Calculations with rev-vdW-DF2 in Quantum ESPRESSO 7.5, made for one candidate at a time, are used to identify which of 16 crystals of three elements has a density of 2.090 g/cm³, within 0.100 g/cm³. Each candidate's mean atomic mass, known beforehand, is given in the following table.

```
candidate,structure,mean atomic mass (u)
AlPS4,I222,31.03
NbMo3S8,P-6m2,53.10
Ge2TeSe,Pmc2_1,87.96
Pb2SeS,Amm2,131.36
Pt2SeS3,P3m1,94.22
PbIBr,P3m1,138.00
ZnPbS2,R3m,84.17
Ge2TeS,R3m,76.23
NbMo3Te8,P-6m2,116.80
GeSeS,P3m1,61.22
PtMoSe4,P2/m,101.15
SrSnBr4,P4/nmm,87.66
GePbS2,Pmc2_1,85.99
MoAsI,P-6m2,99.26
AlB2Sb3,Fmm2,68.98
CoSbH3,Cmcm,36.74
```

Earlier results for crystals of three elements show that those with a higher mean atomic mass mostly have a higher density, and this guides the choice. The first candidate is PbIBr, with a calculated density of 5.924 g/cm³. The value is above the target. Moving to a lower mean atomic mass, the search turns to AlB2Sb3 (68.98 u), which gives 4.516 g/cm³. Since the result exceeds the target, the next candidate is AlPS4, with a lower mean atomic mass of 31.03 u. Its result is 2.124 g/cm³. Since its value falls within the tolerance, this crystal is the one sought.